Band gap of ScMn2BiO6 (R3) versus biaxial strain in the (0001) plane: search for a target value

Target: a band gap of 0.88 eV for ScMn2BiO6 (R3), within 0.01 eV. The biaxial strain in the (0001) plane is varied, and each run is calculated with HSE06 in VASP. The calculations use structures relaxed with PBE. Runs can be made at -2.4, -1.6, -0.8 and 0 % and at no other settings.

The first run, at 0 %, gives 0.66 eV. With the value of the first run too low at the extreme setting, the search can proceed in one direction only. It continues with -0.8 %, giving 0.73 eV. Fitting a straight line to the last two runs puts the target near -2.51 %. At -2.4 %, the nearest available setting, the result is 0.88 eV. The result is within tolerance, which ends the search after three runs.